The question is which of 15 crystals that contain yttrium has a refractive index of 2.046, within 0.030. The refractive index is calculated with PBEsol in VASP, one candidate at a time. The minimum direct gap of every candidate is available from previous calculations, listed below.

| candidate | minimum direct gap (eV) |
|---|---|
| Y2Ge2O7 (C2/m) | 4.0 |
| YAlGaN3 (Imm2) | 1.5 |
| YTaO4 (P-4m2) | 2.8 |
| LaYSi2O7 (C2) | 4.8 |
| LaYAl2O6 (Imm2) | 4.1 |
| Y2ScGaN4 (C2/m) | 1.3 |
| LiYS2 (I-42d) | 3.0 |
| YAsO3 (R3m) | 4.4 |
| YAl2GaN4 (Pm) | 2.7 |
| KYS2 (R-3m) | 2.9 |
| YGa2InO6 (P-3m1) | 2.2 |
| Y2S3 (P-3m1) | 1.9 |
| LaYScAlO6 (R3) | 4.4 |
| Y2O3 (R-3c) | 4.6 |
| YGaO3 (R3c) | 3.9 |

What helps in picking candidates is that, for crystals that contain yttrium, earlier results mostly pair a larger minimum direct gap with a lower refractive index. First up is LaYScAlO6, with a refractive index of 2.135. We are above the target, so I chose Y2O3, which has a larger minimum direct gap (4.6 eV). The calculation gives 2.054. So this crystal is the one, found after two runs.